The aim is to find the strain along [010] under uniaxial stress that brings the density of Na2IrO3 (C2/m) to 7.11 g/cm³, within 0.01 g/cm³. This is done by a sequence of calculations with PBEsol in the unnamed code. The settings open to calculation are restricted to -2.4, -1.2, 0, +1.2 and +2.4 %.

A value of 7.04 g/cm³ results from the first run, at 0 %. Because the current result is too low and stretching a crystal usually lowers its density, the search proceeds to -1.2 %. The value found there is 7.07 g/cm³. From a straight line through the two most recent results, the target is expected at about -2.8 %. At -2.4 %, the closest setting available, 7.11 g/cm³ is obtained. The target of 7.11 g/cm³ is reached at -2.4 %, where 7.11 g/cm³ is found, and the search is concluded after three runs.